Among 14 films with (100) faces, which one reaches an ionisation energy of 6.12 eV, within 0.10 eV? We calculate the ionisation energy with PBEsol in CP2K 2026.2, candidate by candidate. Structure relaxation was done separately, with PBE.

For each candidate, earlier calculations provide the band gap. These values are collected below.

```json
[
  {"candidate": "Cs2Se3(100)", "crystal structure": "Cmc2_1", "film": "16.2 Å", "band gap (eV)": 0.80},
  {"candidate": "Al3Ga2As3P2(100)", "crystal structure": "Imm2", "film": "4.0 Å", "band gap (eV)": 1.89},
  {"candidate": "AlGa4As5(100)", "crystal structure": "I-4", "film": "9.1 Å", "band gap (eV)": 0.86},
  {"candidate": "TeSe(100)", "crystal structure": "C2", "film": "16.5 Å", "band gap (eV)": 0.54},
  {"candidate": "Na3PSe4(100)", "crystal structure": "P-42_1c", "film": "11.1 Å", "band gap (eV)": 1.41},
  {"candidate": "HfTiO4(100)", "crystal structure": "C2/m", "film": "5.1 Å", "band gap (eV)": 2.78},
  {"candidate": "LaCuSeO(100)", "crystal structure": "P4/nmm", "film": "6.1 Å", "band gap (eV)": 1.02},
  {"candidate": "ScAlO3(100)", "crystal structure": "C2/m", "film": "10.6 Å", "band gap (eV)": 2.83},
  {"candidate": "YNbO4(100)", "crystal structure": "P2_1", "film": "15.6 Å", "band gap (eV)": 2.81},
  {"candidate": "PbSbClO2(100)", "crystal structure": "Cmcm", "film": "8.5 Å", "band gap (eV)": 1.33},
  {"candidate": "Mg2HF3(100)", "crystal structure": "–", "film": "9 Å, H at the surface", "band gap (eV)": 4.23},
  {"candidate": "ZrO2(100)", "crystal structure": "P4_2/nmc", "film": "9.1 Å", "band gap (eV)": 2.93},
  {"candidate": "MgSiO3(100)", "crystal structure": "C2/m", "film": "18.8 Å", "band gap (eV)": 4.25},
  {"candidate": "BaSrZrHfO6(100)", "crystal structure": "I-4", "film": "11.7 Å", "band gap (eV)": 3.63}
]
```

Among films with (100) faces, a larger band gap mostly goes with a higher ionisation energy. Earlier results show this. It guides which candidate to try next.

The first candidate is YNbO4(100). Its ionisation energy comes out as 6.90 eV.

We are above the target. We pick a crystal with a smaller band gap. That is Al3Ga2As3P2(100), with 1.89 eV, and it gives 5.76 eV.

The last result is too low. So the next candidate has a larger band gap: HfTiO4(100), at 2.78 eV. It gives 6.17 eV.

This crystal is the one sought. The search took three runs.